The volume per atom of Ba2ZrTiO6 (P4/mmm) depends on the pressure. The aim is a value of 12.95 Å³, within 0.06 Å³. The runs use PBE in Quantum ESPRESSO. Calculations are available only at 0, 4, 8 and 16 GPa.

The search starts at 0 GPa. The result is 14.09 Å³. A result that is too high calls for a change of setting. The change is chosen because pressure lowers the volume per atom. 4 GPa is taken next. It yields 13.75 Å³. A linear estimate gives about 13.4 GPa. The run is made at 16 GPa, as close as the settings allow. The result is 12.94 Å³. This is within the tolerance. The search ends here.